The task is to find which of 10 crystals of space group P3m1 has a bulk modulus of 228.3 GPa, within 6.0 GPa. The bulk modulus is calculated for one candidate at a time with PET-OMAD-S in UPET 0.3.1. Values of mean nearest-neighbour distance for each candidate, from earlier calculations, are listed below.

| candidate | mean nearest-neighbour distance (Å) |
|---|---|
| Al2InB3N6 | 1.6697 |
| NbVSi | 2.4527 |
| Al3GaP2N2 | 2.0308 |
| ZnCd4HgTe4Se2 | 2.6944 |
| Ga3AlN4 | 1.9253 |
| Ag2ICl | 2.6185 |
| Ti3Ta2 | 2.8748 |
| AlIn2SbAs2 | 2.5827 |
| Cd6Te2SeS3 | 2.5881 |
| Si3Sn | 2.4175 |

Earlier results for crystals of space group P3m1 show that those with a larger mean nearest-neighbour distance mostly have a lower bulk modulus. This guides the choice of candidates.

First run: Si3Sn, with a bulk modulus of 70.7 GPa.

The result falls short of the target. The next candidate has a smaller mean nearest-neighbour distance: Al2InB3N6 (1.6697 Å), which gives 224.3 GPa.

The result matches the target, which identifies this crystal as the one sought and ends the search.